Calculations with PET-OMat-S, performed in UPET, are used to determine the biaxial strain in the (0001) plane at which Al (hcp) attains an in-plane stress of -1.042 GPa, within 0.100 GPa. The setting can take only the values -1, -0.5, +0.5 and +1 %, and no others are available for calculation.

A first calculation at -1 % gives a value of -1.421 GPa. At this stage the result was too low. It is known that more stretching needs more tensile stress. Accordingly, the search moved to -0.5 %, where the calculated value was -0.716 GPa. No setting was found. The results for -1 % and -0.5 % enclose the target of -1.042 GPa without either lying within the tolerance. A straight line between them meets the target at about -0.73 %. Of the two, -0.5 % gives the nearer value, -0.716 GPa.